We screened 9 crystals that contain chlorine for a Debye temperature of 91.60 K, within 10.00 K, by calculating one candidate at a time with PET-OMat-S in UPET.

Earlier calculations had provided the volume per atom for every candidate, as summarised in the following table.

| candidate | structure | volume per atom (Å³) |
|---|---|---|
| LiCl | rock salt | 17.01 |
| K3Fe2Cl7 | I4/mmm | 26.02 |
| Rb2PtCl6 | Fm-3m | 29.75 |
| Cu2NCl | C2 | 14.84 |
| CsGeI2Cl | Pmmm | 39.26 |
| Li5BrCl4 | R-3m | 17.79 |
| K2Na2PCl | Pmn2_1 | 29.68 |
| CsPbI2Cl | Pmmm | 45.75 |
| CsSnI2Cl | Pmmm | 44.08 |

Earlier results for crystals that contain chlorine showed that those with a larger volume per atom mostly had a lower Debye temperature. This trend guided the choice of candidates. First, 208.09 K was obtained for K2Na2PCl. As the result was too high, CsSnI2Cl followed, with a larger volume per atom of 44.08 Å³. It gave 107.93 K. This result was too high, so a crystal with a larger volume per atom was taken next: CsPbI2Cl, with 45.75 Å³, gave 88.05 K. This crystal was therefore identified as the one sought, and the search ended after three runs.